Fermi velocity of PtRu3 (Imm2) as a function of biaxial strain in the (001) plane

The goal is the biaxial strain in the (001) plane at which PtRu3 (Imm2) has a Fermi velocity of 4.10 ×10⁵ m/s, to within 0.01 ×10⁵ m/s. Runs use SCAN in VASP. Structure relaxation was done earlier, with r2SCAN. Runs are only possible at the settings 0, +0.75, +1.5 and +2.25 %.

A first run at +2.25 % yields 3.89 ×10⁵ m/s. +0.75 % is tried next and gives 4.04 ×10⁵ m/s. It was the only direction left, because the first run used an extreme setting and its value was too low. From a linear estimate the target lies at about +0.15 %. Running at the nearest setting, 0 %, yields 4.10 ×10⁵ m/s. This is within the tolerance, so the search ends.